### Finding the uniaxial strain along z at which Ru (hcp) reaches a set volume per atom

Problem: at which uniaxial strain along z does the volume per atom of Ru (hcp) reach 13.32 Å³, within 0.06 Å³? Calculations with r2SCAN in the unnamed code answer this. The setting must be one of -4.37, -1.06, 0, +0.41, +2.71 and +4.58 %, as no other runs are possible.

The first run, at −4.37 %, gives 12.90 Å³. Known from physics: stretching a crystal usually gives it more volume. With the current value too low, the search moves to +0.41 % and obtains 13.55 Å³. The straight line through the last two points meets the target near −1.28 %. Next, then, is −1.06 %, with 13.35 Å³. This is within the tolerance, so the search ends here.

Below is a summary of all runs, kept in the order in which they were performed.

| strain (%) | volume per atom (Å³) |
|---|---|
| −4.37 | 12.90 |
| 0.41 | 13.55 |
| −1.06 | 13.35 |